The question is at which biaxial strain in the (001) plane the volume per atom of SrTi2PbO6 (P4/mmm) reaches 11.85 Å³, to within 0.03 Å³. Calculations with MACE at the MACE-MPA-0+D3(BJ) level are used to answer it. Calculations are, however, available only at -2, -1, 0, +1 and +2 %, so the answer must be drawn from these settings alone.

The first run, at 0 %, gives 12.16 Å³.

It is known that stretching a crystal usually gives it more volume. As the result obtained so far is too high, the search moves accordingly to -2 %, where the value is 11.86 Å³.

The target of 11.85 Å³ is thereby met to within the tolerance, and the search stops here.